## Finding the pressure that gives Fe6CuSn4 (R-3m) a chosen volume per atom

For Fe6CuSn4 (R-3m), what pressure gives a volume per atom of 14.052 Å³ within 0.080 Å³? Calculations with PBEsol, done in VASP 6.6.1, will tell us. Keep in mind that the search is limited to the settings 0, 5, 10 and 20 GPa, because runs can only be carried out at these.

At 0 GPa, the starting point, the calculation yields 14.941 Å³.
The result so far is too high. Since pressure lowers the volume per atom, the next setting should lie on the side that corrects this, so we ran 10 GPa, which gave 13.997 Å³.
This meets the target within the tolerance, and the search stops here. All together, two runs were made.